The question now is which of 14 crystals of three elements has a maximum zone-centre phonon frequency without LO shift of 208 cm⁻¹, to within 20 cm⁻¹. I calculate the maximum zone-centre phonon frequency without LO shift with PET-OMat-S in UPET, one candidate at a time.

For each candidate the bulk modulus is already available from earlier calculations. I list them here.

```
candidate  structure  bulk modulus (GPa)
Hf2Ni3S2        R-3m               135.6
TiFe3Co2        Cmmm               159.3
ScAlSb2         P3m1                42.4
AlAuTe2         P3m1                42.2
Ga3Ni9C       P4/mmm               181.9
YZnCu           Imm2                69.4
MnSiO4          Cmmm               237.1
TiNbAl2       I4/mmm               128.7
Ta2W3N5        P-6m2               341.3
YPd4B         P6/mmm               137.3
ZrTiGe2       Pmn2_1               123.3
CuAg2Sn       Pmn2_1                81.2
MnZnW           Ama2               188.1
Co5Ni4Pt        P3m1               194.3
```

Among crystals of three elements, a higher bulk modulus has mostly gone with a higher maximum zone-centre phonon frequency without LO shift in earlier results, so I let that steer the search. My first choice is TiFe3Co2, with a result of 288 cm⁻¹. That is too high, so I turn to a crystal with a lower bulk modulus: ZrTiGe2, at 123.3 GPa. It gives 271 cm⁻¹. Since the value lies above the target, I choose a crystal with a lower bulk modulus. This is YZnCu (69.4 GPa), which gives 194 cm⁻¹. This is close enough to the target of 208 cm⁻¹, so I stop here with this crystal after three runs.